Our target is a volume per atom of 11.96 Å³ for LuTaO4 (P2/c), within 0.03 Å³. We vary the biaxial strain in the (001) plane and calculate each setting with PBEsol in VASP. We treat the settings as a discrete list: 0, +1, +2 and +3 %. A run at any value outside this list is not possible.

We begin at 0 %, which gives 11.80 Å³. The last value is too low, and stretching a crystal usually gives it more volume. So we step to +2 %, where the calculation returns 12.13 Å³. We fit a straight line to the last two runs and read off about +1.0 %. The run at +1 %, nearest to that, gives 11.96 Å³. The result matches 11.96 Å³ within the tolerance, which ends the search.